Search among crystals of space group R3m for a target longitudinal speed of sound

This entry searches 11 crystals of space group R3m for a longitudinal speed of sound of 3.019 km/s within 0.100 km/s. Each candidate is calculated in turn with r2SCAN in GPAW.

For every candidate the mean atomic mass is available beforehand:

| candidate | mean atomic mass (u) |
|---|---|
| Cd2TeSe | 107.8 |
| GaAlSb2 | 85.1 |
| Hg2SeS | 128.1 |
| AlGa3SbAs3 | 72.8 |
| Li3NbTe3Se | 71.9 |
| ZnAlPSe | 50.6 |
| ZnCdSe2 | 83.9 |
| GaAlAs2 | 61.6 |
| ZnAlAsS | 49.8 |
| Cd2SeS | 84.0 |
| NbAu3Te3Se | 143.2 |

Among crystals of space group R3m, a higher mean atomic mass has mostly gone with a lower longitudinal speed of sound in earlier results. The choice of the next candidate relies on this, within crystals of space group R3m only.

A first calculation for GaAlAs2 yields 5.527 km/s. This is too high, so a crystal with a higher mean atomic mass is next: Hg2SeS, with 128.1 u. It gives 3.064 km/s. The value lies within the tolerance, so this crystal is the answer to the search.